## Among crystals of two elements, a crystal with the wanted minimum optical phonon frequency

This search covers 8 crystals of two elements and looks for a minimum optical phonon frequency of 123 cm⁻¹ within 4 cm⁻¹, using PET-OMat-S as implemented in UPET for one candidate after another. From earlier calculations we already know the bulk modulus of every candidate. Here they are:

| candidate | structure | bulk modulus (GPa) |
|---|---|---|
| SnC | P6_3mc | 120 |
| InBi | P4/nmm | 39 |
| AlN | wurtzite | 189 |
| YB6 | Pm-3m | 169 |
| Fe7Ni | C2/m | 142 |
| Ga3Mo2 | P4/m | 150 |
| NiPb2 | Pnnm | 49 |
| LaSm | R-3m | 27 |

For crystals of two elements, earlier results show a minimum optical phonon frequency that is mostly higher where the bulk modulus is higher. We let this guide which candidate to try.

Our first calculation is for SnC: 79 cm⁻¹.

The result is below the target. We move to a higher bulk modulus and pick YB6 (169 GPa), which gives 121 cm⁻¹.

That is close enough to 123 cm⁻¹, and this crystal is the one we were after.